The search runs over 10 films with (10-10) faces that contain silicon. The target work function is 3.76 eV, within 0.05 eV. One candidate at a time gets a PBE calculation in the unnamed code. We start from what earlier calculations give us. That is the mean nearest-neighbour distance of every candidate, listed below.

```
candidate           crystal structure                    film  mean nearest-neighbour distance (Å)
SiSnC2(10-10)                  P6_3mc                  14.5 Å                                 1.94
Ni3W2Si(10-10)               P6_3/mmc                  12.3 Å                                 2.43
TiReSi(10-10)                   P-62m                  19.7 Å                                 2.51
SiGe2Pb3C6(10-10)                P31m                  10.4 Å                                 2.00
NbReSi(10-10)                   P-62m                  17.9 Å                                 2.53
PdPtSi(10-10)                   P-62m                  16.8 Å                                 2.44
NiPdSi(10-10)                   P-62m                  16.0 Å                                 2.36
Zr3VRu3Si2(10-10)               P-62m                  22.9 Å                                 2.60
Ta3Nb3Si2C4(10-10)                  –  8 Å, Si at the surface                                 2.28
Co2NiSi6(10-10)                 P-3m1                   6.6 Å                                 2.29
```

Here is a rule of thumb for films with (10-10) faces that contain silicon. When the mean nearest-neighbour distance is larger, the work function is mostly smaller. Earlier results support this, and we use it to choose.

The search begins with Ta3Nb3Si2C4(10-10). Its work function is 4.95 eV.

The value is above the target. Next comes a crystal with a larger mean nearest-neighbour distance: Zr3VRu3Si2(10-10), at 2.60 Å. Its result is 3.47 eV.

Fit a line through the two latest results. It suggests a mean nearest-neighbour distance of roughly 2.54 Å. Among the rest, NbReSi(10-10) is closest with 2.53 Å. That gives 4.44 eV.

Let me write down the range: 2.53 Å to 2.60 Å. That is where the mean nearest-neighbour distance of the crystal we want should fall, given the rule and the results so far. Next to it go the untried candidates. None of them fits inside the range. The search closes after three runs, with Zr3VRu3Si2(10-10) nearest at 3.47 eV.